# Screening crystals that contain nitrogen by formation energy

The goal is a formation energy of −1.003 eV/atom, within 0.040 eV/atom. There are 10 crystals that contain nitrogen to choose from, and each is calculated with RPBE in Quantum ESPRESSO 7.5 only when needed.

Before starting, look at the mean nearest-neighbour distance of the candidates, which earlier calculations provide:

```
candidate  structure  mean nearest-neighbour distance (Å)
CdGeN2          P3m1                                1.958
VWN2           P-6m2                                2.137
TiMoN          I-4m2                                2.085
NbN          WC type                                2.243
MgGeN2          P3m1                                1.902
HfTiN2        P4/mmm                                2.216
ZrMoN2        P4/mmm                                2.239
AlGaInN3        P3m1                                1.969
WN           WC type                                2.212
YAl2InN4       P-42m                                2.024
```

For crystals that contain nitrogen, the mean nearest-neighbour distance and the formation energy mostly move in opposite directions in earlier results, with a larger mean nearest-neighbour distance going with a lower formation energy. The choice below follows this.

Starting with YAl2InN4, the result is −0.755 eV/atom. With the value above the target, TiMoN is chosen for its larger mean nearest-neighbour distance of 2.085 Å. It yields −0.692 eV/atom. Against the rule of thumb, TiMoN takes the result further from the target. Clearly mean nearest-neighbour distance is not the only factor, and the search continues. Since the result is too high, we pick a crystal with a larger mean nearest-neighbour distance, namely WN (2.212 Å), and get 0.095 eV/atom. The result for WN moved away from the target, against the rule of thumb, so mean nearest-neighbour distance is not all that counts. The search goes on. With the value above the target, NbN is chosen for its larger mean nearest-neighbour distance of 2.243 Å. It yields −0.993 eV/atom. That is within the tolerance, so this crystal is the answer, found after four runs.